### Search over strain along [001] under uniaxial stress for a set volume per atom in PtSnS4 (C2/m)

Aim: find the strain along [001] under uniaxial stress at which PtSnS4 (C2/m) has a volume per atom of 20.69 Å³, within 0.01 Å³. The runs use PET-OMat-S+D3(BJ) in UPET. We can run at -1.5, 0, +1.5 and +3 % and at no other settings.

The first run, at 0 %, gives 20.74 Å³. -1.5 % was chosen next because stretching a crystal usually gives it more volume and the last value was too high. It comes out at 20.69 Å³. This meets the target of 20.69 Å³ to within the tolerance, and the search ends.